Question: at which biaxial strain in the (10-10) plane does the mean nearest-neighbour distance of GaInSbAs (R3m) reach 2.666 Å, within 0.001 Å? I answer it with MACE-MPA-0 calculations in MACE 0.3.16. The settings available to me are 0, +1, +2 and +3 %, and no others.

Starting point: 0 %, giving 2.660 Å. The value so far is too low. Since stretching a crystal usually moves its atoms apart, I moved to +1 %, which gives 2.666 Å. The result matches the target of 2.666 Å closely enough, so I end the search.